### Crystals of three elements: search for a set maximum zone-centre phonon frequency without LO shift

Calculations with PBEsol in the unnamed code were made for one candidate after another, to find among 12 crystals of three elements one with a maximum zone-centre phonon frequency without LO shift of 150 cm⁻¹ within 8 cm⁻¹. The following table gives the volume per atom of the candidates, as found in earlier calculations.

| candidate | structure | volume per atom (Å³) |
|---|---|---|
| MnCu2N2 | P-3m1 | 9.4 |
| GaAgSe2 | I-42d | 24.3 |
| TiAl2Ru3 | P-3m1 | 13.5 |
| HfTiS4 | P2_1/m | 18.2 |
| Ni4Si3Ge | Pm | 12.1 |
| AlCuAg | P3m1 | 14.5 |
| Cu2SeS | P-6m2 | 15.3 |
| LiGePb | P6_3/mmc | 22.0 |
| NiCu2Ag | P2_1/m | 12.5 |
| GeSn5Se6 | C2/m | 25.5 |
| Pb6SeS5 | P-6m2 | 31.9 |
| TiPdSi2 | Pmc2_1 | 14.5 |

For crystals of three elements, earlier results showed that the maximum zone-centre phonon frequency without LO shift was mostly lower where the volume per atom was larger. The search made use of this.

The first candidate was Ni4Si3Ge, with a maximum zone-centre phonon frequency without LO shift of 401 cm⁻¹. The result exceeded the target, and GeSn5Se6, whose volume per atom was 25.5 Å³, was chosen for its larger volume per atom. It gave 145 cm⁻¹. This was the crystal that had been looked for, and the search ended.